**Adjusting the share of Ti replaced by Zr to bring TiNiGe (half-Heusler) to a target density**

Aim: find the share of Ti replaced by Zr at which TiNiGe (half-Heusler) has a density of 7.57 g/cm³ (tolerance 0.03 g/cm³). Method: LDA, run in CP2K. Only 0, 25, 50, 75 and 100 % can be run, and nothing else is available.

Run 1, at 50 %, gives 7.39 g/cm³.

That is below the target. With only one point the direction is unclear, so a second run at 25 %, giving 7.22 g/cm³.

Drawing a straight line through the last two points puts the target near 76 %. The closest setting on offer is 75 %. Result: 7.56 g/cm³.

Inside the tolerance, so search finished. Total: three runs.